The aim of this part was to find the pressure at which the mean nearest-neighbour distance of WSi2 (I4/mmm) reached 2.584 Å, within 0.003 Å. To answer this, calculations were run with PET-MAD-S 1.6 in UPET. Runs were possible only at the settings 0, 5, 10, 15 and 20 GPa, so the calculations were limited to these values.

The search began at 0 GPa, with a result of 2.596 Å. At this point the value was too high. From physics, pressure usually brings the atoms closer together. Following this, 10 GPa was run next and gave 2.569 Å. A linear estimate based on the last two runs gave about 4.4 GPa. The run at the nearest available setting, 5 GPa, gave 2.582 Å. Since this lay within the tolerance, no further runs were needed, and three runs had been made in total.